Screening shear moduli of crystals that contain phosphorus

This entry looks for a shear modulus of 37.9 GPa, to within 0.5 GPa, among 9 crystals that contain phosphorus, calculating one candidate at a time with PET-OMAD-S+D3(BJ) in UPET 0.3.1.

The table below collects the mean nearest-neighbour distance of each candidate, known from previous calculations.

| candidate | mean nearest-neighbour distance (Å) |
|---|---|
| Al5In3As4P4 (P1) | 2.408 |
| NaSrIn3P4 (P-43m) | 2.618 |
| Al4AsP3 (P-43m) | 2.364 |
| AlIn3P4 (Pmm2) | 2.434 |
| Ga2AsP (P-4m2) | 2.364 |
| AlGa7As5P3 (Cm) | 2.368 |
| GaInAsP (Pmm2) | 2.424 |
| Al2AsP (P-4m2) | 2.378 |
| In2AsP (P-4m2) | 2.550 |

For crystals that contain phosphorus, past results show a larger mean nearest-neighbour distance usually together with a lower shear modulus. Candidates are picked accordingly.

For Al5In3As4P4, the first candidate, the calculated shear modulus is 32.8 GPa. Since this falls short, a candidate with a smaller mean nearest-neighbour distance is chosen: Al4AsP3 (2.364 Å), which returns 40.0 GPa. The linear estimate from the last two results is a mean nearest-neighbour distance of about 2.377 Å. Of the crystals left, Al2AsP, at 2.378 Å, is nearest, and it gives 38.2 GPa. Found it. This crystal meets the tolerance after three runs.